The aim is to identify the biaxial strain in the (0001) plane for which Mg5Zn3O8 (R3m) exhibits an in-plane stress of -3.62 GPa within 0.30 GPa. The calculations employ SevenNet-0 as implemented in SevenNet 0.13.0. Runs could be performed exclusively at -1, -0.5, +0.5 and +1 %, and no intermediate settings were considered.

A first calculation is made at -0.5 %, giving -1.69 GPa.

The value obtained so far is too high. Since more stretching needs more tensile stress, the next run used -1 %, which gave -3.44 GPa.

This falls within the tolerance, and the search is accordingly concluded.